**Screening of crystals of space group R-3m for Fermi velocity**

Which of 12 crystals of space group R-3m has a Fermi velocity of 7.6 ×10⁵ m/s, to within 0.4 ×10⁵ m/s? To answer this, the Fermi velocity is calculated for individual candidates in turn, using revTPSS in VASP.

The following table summarises the mean nearest-neighbour distance of the candidates, taken from earlier calculations.

| candidate | mean nearest-neighbour distance (Å) |
|---|---|
| Si3Ge | 2.473 |
| RhRu | 2.671 |
| NiRh | 2.566 |
| NiRu | 2.556 |
| NiCu | 2.465 |
| ZrTaC2 | 2.263 |
| AgSn | 2.928 |
| CdSnAs2 | 2.818 |
| FeNi | 2.481 |
| GeSn | 2.628 |
| CdGeN2 | 1.879 |
| AlSb | 3.136 |

Previous results for crystals of space group R-3m suggest that a larger mean nearest-neighbour distance is mostly accompanied by a higher Fermi velocity. The next candidate is chosen on this basis. The first candidate is NiRh, whose Fermi velocity comes out as 3.5 ×10⁵ m/s. The result lies below the target, so AgSn is taken next because of its larger mean nearest-neighbour distance of 2.928 Å. It gives 13.0 ×10⁵ m/s. A straight line through the last two results puts the target at a mean nearest-neighbour distance of about 2.722 Å. Of the remaining candidates, RhRu comes nearest (2.671 Å), and it gives 6.2 ×10⁵ m/s. Drawing a straight line through the two most recent results gives a mean nearest-neighbour distance of roughly 2.724 Å. Among those left, CdSnAs2 (2.818 Å) is nearest and yields 7.5 ×10⁵ m/s. This crystal meets the target of 7.6 ×10⁵ m/s within the tolerance and is the one sought.